A uniaxial stress of 0.759 GPa, within 0.200 GPa, was sought for Mg2Si (antifluorite) by varying the strain along [111] under uniaxial stress. All runs were performed with WC in GPAW. The settings available for the runs are limited to -1.6, -0.8, +0.8 and +1.6 %.

The search was begun at +1.6 %, where 1.657 GPa was obtained. The result up to this point was too high. This, together with the fact that more stretching needs more tensile stress, led to -0.8 % being calculated next, and -0.885 GPa was obtained. A straight line through the last two runs reaches the target at about +0.75 %. The nearest available setting, +0.8 %, gave 0.848 GPa. The value agrees with the target of 0.759 GPa within the tolerance, and the search was therefore stopped after three runs.